The task was to find a crystal with a band gap of 2.9 eV, within 0.1 eV, among 9 crystals that contain aluminium. Calculations used PBE in Quantum ESPRESSO, one crystal after another. The geometries came from an earlier relaxation with PBEsol.

Each candidate came with a known mean atomic mass, shown below.

```
candidate     structure  mean atomic mass (u)
Sc4AlGaN6          Cmmm                 30.05
AlIn3SbAs3          R3m                 89.75
AlTlSeS             R3m                 85.60
YAl2Ga2InSb6         Cm                 93.97
Al2Cu            I4/mcm                 39.17
AlPtMo6            Pm-3                 99.72
YAl2N3            P-3m1                 30.82
Al2BN3            P-3m1                 17.80
YSc2Al2N5           R3m                 30.28
```

We relied on a trend seen in crystals that contain aluminium. Where the mean atomic mass was higher, the band gap was mostly smaller. The next candidate was picked on that basis.

A first calculation on AlIn3SbAs3 gave a band gap of 0.0 eV.

That was too low. So a crystal with a lower mean atomic mass came next: Al2BN3, with 17.80 u. It gave 2.9 eV.

That result lay within the tolerance. This was the crystal looked for, found after two runs.